### Cd5Te2SeS2 (I-4m2): strain along [001] under uniaxial stress required for a target minimum direct gap

The question is at which strain along [001] under uniaxial stress the minimum direct gap of Cd5Te2SeS2 (I-4m2) reaches 0.53 eV, within 0.01 eV. Calculations with AM05 in SIESTA answer it. No settings other than -2.4, -1.2, 0, +1.2 and +2.4 % were accessible to the calculations.

The search starts at 0 %, which gives 0.57 eV. The value exceeds the target, and the way to go is not yet known. A run at −1.2 % gives 0.61 eV. By a linear estimate from the last two runs, the target lies at about +1.2 %. The nearest setting, +1.2 %, yields 0.53 eV. With this value inside the tolerance, no further runs are needed.